Target: a band gap of 2.770 eV within 0.200 eV, among 13 crystals of space group I-4. Each candidate is calculated in turn with r2SCAN in VASP. Structures had been relaxed with PBEsol before these calculations.

Known mean atomic mass of the candidates:

| candidate | mean atomic mass (u) |
|---|---|
| Al2AsPO8 | 24.0 |
| MgCu2SnS4 | 49.8 |
| SiGe5N8 | 35.9 |
| ZnAlGaSe4 | 68.3 |
| AlAsO4 | 27.7 |
| Zn4SiGeO8 | 35.0 |
| BAsO4 | 25.0 |
| AlInCu2S4 | 49.6 |
| Zr2HfSiO8 | 43.1 |
| Si2GeSnP4 | 46.4 |
| Al4GaAs5 | 55.2 |
| SrCaHfIrO6 | 59.4 |
| BaCaW2O8 | 56.1 |

Among crystals of space group I-4, those with a higher mean atomic mass have mostly had a smaller band gap in earlier results, and the choice of candidates follows this. First candidate: BAsO4, giving 5.101 eV. Since the value is too high, the search moves to a higher mean atomic mass: Si2GeSnP4 (46.4 u), giving 0.000 eV. A straight line through the last two results puts the target at a mean atomic mass of about 34.8 u. Of those left, Zn4SiGeO8 comes nearest (35.0 u) and gives 2.940 eV. The result is within the tolerance, and this crystal is the one sought.